Among 14 crystals of space group P4/mmm, the search is for one with a mean nearest-neighbour distance of 2.550 Å within 0.030 Å, using LDA calculations in the unnamed plane-wave code, one candidate at a time. Known in advance, the mean atomic mass of the candidates is shown below.

| candidate | mean atomic mass (u) |
|---|---|
| NiRu | 80 |
| Rb2TaNbO6 | 54 |
| Sr3Fe2CoO6 | 44 |
| Sr2HfNbO6 | 54 |
| Li2TaNbO6 | 38 |
| Mg4P2Se | 34 |
| Zr3GeO8 | 40 |
| Mg4Bi2Se | 85 |
| V2NO | 33 |
| Mg4As2Se | 47 |
| Mg4Sb2Se | 60 |
| Ni7CuC2 | 50 |
| Ca2TiRuO6 | 33 |
| MnZnS2 | 46 |

Earlier results for crystals of space group P4/mmm show that those with a higher mean atomic mass mostly have a larger mean nearest-neighbour distance, and this guides the choice.

For Sr3Fe2CoO6, the first candidate, the mean nearest-neighbour distance comes out as 2.038 Å. The value lies below the target, so the search turns to a higher mean atomic mass and takes NiRu, at 80 u. This gives 2.543 Å. This meets the target: NiRu gives 2.543 Å, after two runs in all.